We seek the share of Ga replaced by In that brings the Poisson's ratio of AlGa4AsP4 (Cm) to 0.2495, within 0.0020, using PET-OMat-S+D3(BJ) calculations in UPET. Given: calculations can be carried out at 0, 25, 50, 75 and 100 % and at no intermediate or further setting.

First run, at 25 %: 0.2644.

Since the value is too high and one run cannot show the direction, the next run is at 50 %. It gives 0.2728.

Away from the target, so the direction is reversed. Run at 0 %: 0.2501.

This is close enough to the target, and the search ends here after three runs.

Summary of runs in the sequence carried out:

```
share replaced (%)  Poisson's ratio
25                           0.2644
50                           0.2728
0                            0.2501
```